**Finding the pressure at which Sr2CaTi3O9 (P4/mmm) reaches a target lattice parameter c**

Using UPET 0.3.1 at the PET-MAD-S 1.6 level, I search for the pressure that brings the lattice parameter c of Sr2CaTi3O9 (P4/mmm) to 11.6280 Å, with a tolerance of 0.0060 Å. The settings available to me were 0, 1.5, 3, 4.5 and 6 GPa, and I have no results in between.

A first calculation at 0 GPa results in 11.6593 Å. At this point my result was too high. It is known that pressure usually shortens the lattice parameters, so the next setting I chose was 1.5 GPa, and it yielded 11.6275 Å.

This matches the target of 11.6280 Å within the tolerance, so I stopped the search after two runs. An interpolation between the runs places exactly 11.6280 Å near 1.48 GPa.